Using CP2K with LDA, maximum gap near the Fermi level is calculated candidate by candidate to find which of 9 aluminium-doped crystals reaches 0.243 eV within 0.060 eV.

From earlier calculations, the distance to the site's neighbours of every candidate is already known and is given in the following table.

\begin{tabular}{lrrr}
\hline
candidate & crystal structure & defect & mean distance to neighbours (Å) \\
\hline
CdZnS2 & P-4m2 & Al-doped, cell of 32 atoms & 2.2816 \\
Si2Ge & P3m1 & Al-doped, cell of 24 atoms & 2.4082 \\
Mg3Zn5S8 & Pm & Al-doped, cell of 32 atoms & 2.2966 \\
MgCdS2 & R-3m & Al-doped, cell of 28 atoms & 2.4879 \\
Si3Ge5 & P3m1 & Al-doped, cell of 32 atoms & 2.4006 \\
MgGeP2 & I-42d & Al-doped, cell of 32 atoms & 2.3326 \\
MgHgS2 & R3m & Al-doped, +1.5\% biaxial strain in the (0001) plane, cell of 28 atoms & 2.2730 \\
GeSnO4 & P-42\_1m & Al-doped, cell of 24 atoms & 1.9157 \\
Ge3TeSeS & P3m1 & Al-doped, cell of 24 atoms & 2.6003 \\
\hline
\end{tabular}

Guided by earlier results for aluminium-doped crystals, in which a larger distance to the site's neighbours mostly accompanies a smaller maximum gap near the Fermi level, the search picks candidates accordingly.

The first candidate, Al-doped Mg3Zn5S8, gives a maximum gap near the Fermi level of 2.099 eV. Since the value is too high, Al-doped Ge3TeSeS is tried next, having a larger distance to the site's neighbours of 2.6003 Å. It yields 0.246 eV. Matching the target of 0.243 eV, this crystal is the one sought, found after two runs.